### Searching crystals that contain gallium for a chosen maximum zone-centre phonon frequency without LO shift

In this example, the question is which of 9 crystals that contain gallium has a maximum zone-centre phonon frequency without LO shift of 699.7 cm⁻¹, within 20.0 cm⁻¹. We calculate the maximum zone-centre phonon frequency without LO shift for one candidate at a time, using SevenNet-0+D3(BJ) in SevenNet. From earlier calculations we already know the bulk modulus of each candidate. The table lists them.

```
candidate          bulk modulus (GPa)
AlGaIn2Sb4 (R3m)                44.72
AlGaS3 (Cm)                     75.83
AlGaWO6 (P-42_1m)              205.50
Ga4TeSe3 (P3m1)                 28.73
Ga4Te2SeS (P3m1)                25.52
Ga5InTe6 (Cm)                   24.54
AlGaCu2O4 (P-3m1)              172.69
GaInSe2 (P-6m2)                 32.29
GaIn4Sb3As2 (Cm)                45.25
```

For crystals that contain gallium, earlier results show a common pattern: when the bulk modulus is higher, the maximum zone-centre phonon frequency without LO shift is mostly higher as well. Let's use that to pick candidates.

As a first try, AlGaWO6 gives 879.4 cm⁻¹. Because the result is too high, we choose AlGaCu2O4, whose bulk modulus of 172.69 GPa is lower. Its result is 772.1 cm⁻¹. That is too high, so next is a crystal with a lower bulk modulus: AlGaS3, at 75.83 GPa. It gives 444.4 cm⁻¹. After three runs, it is time to take stock. The rule behind the search, together with the results we have, places the wanted bulk modulus between 75.83 GPa and 172.69 GPa. No candidate that is still untried lies in that range. Of everything computed, AlGaCu2O4 came nearest, at 772.1 cm⁻¹.